Using UPET with PET-OMat-S, we calculate the maximum zone-centre phonon frequency without LO shift of 14 crystals of three elements one at a time, until one reaches 732.48 cm⁻¹ within 20.00 cm⁻¹.

Earlier calculations give the bulk modulus of each candidate, listed below.

```
candidate,structure,bulk modulus (GPa)
MnFeB,Ima2,166.20
ZrTa3Si4,Pmmm,154.68
HfVO4,Pc,202.23
MnCoB2,I-4m2,280.37
VMoB4,P-6m2,278.91
Hf3Ta5N8,Pmm2,318.49
In4AsP3,Cm,54.53
Cd4SnSe5,I4/mmm,54.89
MnFeCo6,Fm-3m,105.85
PdReS4,Imma,38.44
LiAgPd2,Heusler,96.18
Mn2Ni3O5,R-3m,165.41
HfMoP2,Imm2,170.03
TaNb5N6,Pmm2,320.90
```

Guiding the search is a trend seen earlier in crystals of three elements, whose members with a higher bulk modulus mostly show a higher maximum zone-centre phonon frequency without LO shift.

We start with In4AsP3, which gives 310.94 cm⁻¹. Since the result falls short, the next pick has a higher bulk modulus: VMoB4 at 278.91 GPa, yielding 950.56 cm⁻¹. A straight line through the last two results puts the target at a bulk modulus of about 202.41 GPa. Of the candidates left, HfVO4 comes nearest with 202.23 GPa, and it gives 726.08 cm⁻¹. That matches the target of 732.48 cm⁻¹, and the search among crystals stops here.